## Finding the pressure that gives HfTi2SiO8 (Pmmm) a chosen effective hole mass

For HfTi2SiO8 (Pmmm), the effective hole mass should reach 2.199 mₑ, within 0.008 mₑ. The pressure needed is found with PBEsol in VASP 6.6.1. Calculations are available only at 0, 2.5, 5 and 7.5 GPa.

At 0 GPa, the first run gives 2.312 mₑ. At the first setting, which lies at one end of those available, the value is too high. It follows that the next candidate is 5 GPa. This run gives 2.202 mₑ. That lies close enough to the target of 2.199 mₑ, and the search stops here.